This search finds the biaxial strain in the (001) plane that brings the volume per atom of ZnSnAs2 (I-42d) to 24.77 Å³, with a tolerance of 0.02 Å³. All runs were done with PBEsol in the unnamed code. Keep in mind that the calculations are available at -1, -0.5, 0, +0.5 and +1 % and at no other settings.

Run 1 is at 0 % and yields 25.02 Å³.

At this point the result is too high. It is known that stretching a crystal usually gives it more volume. Following that, the next run uses -0.5 %, and the value there is 24.89 Å³.

A straight line through the last two runs reaches the target at about -0.96 %. The nearest available setting is -1 %, which gives 24.77 Å³.

This falls inside the tolerance, so no further runs are needed. In total the search took three runs.